## Screening crystals that contain nickel for a chosen mean nearest-neighbour distance

Among 11 crystals that contain nickel, we are looking for one with a mean nearest-neighbour distance of 2.673 Å, within 0.030 Å. We compute the mean nearest-neighbour distance for one crystal after another, using PET-OMat-S in UPET. Here is the mean atomic mass of each candidate, known before the search starts.

```
candidate,structure,mean atomic mass (u)
Ni4SiGeO8,F-43m,33
NiAg2Sn,P3m1,98
ZrCo6NiGe5,P-6m2,67
Y2NiSiO6,P4/mmm,36
NaFeNiAs2,I-4m2,57
Fe2CoNiB2,Fmm2,42
Fe2CoNiB2,Cm,42
MnFeCo2Ni2Pt2,Pmmm,92
InNi3,I4/mmm,73
Zn5NiO6,P3m1,40
NiCuRu2,Pmmm,81
```

Among crystals that contain nickel, earlier results show that a higher mean atomic mass mostly comes with a larger mean nearest-neighbour distance. This guides which candidate we try next.

1. The first candidate is Fe2CoNiB2 (Fmm2), which gives 2.130 Å.
2. As the result falls short of the target, NiCuRu2, with a higher mean atomic mass of 81 u, is calculated next and gives 2.556 Å.
3. Linearly, the last two results point to a mean atomic mass near 92 u. The closest candidate still open is MnFeCo2Ni2Pt2 at 92 u, which gives 2.566 Å.
4. This is below the target. The next crystal is NiAg2Sn, whose mean atomic mass of 98 u is higher. It gives 2.688 Å.

So this crystal is the one we wanted, and we are done.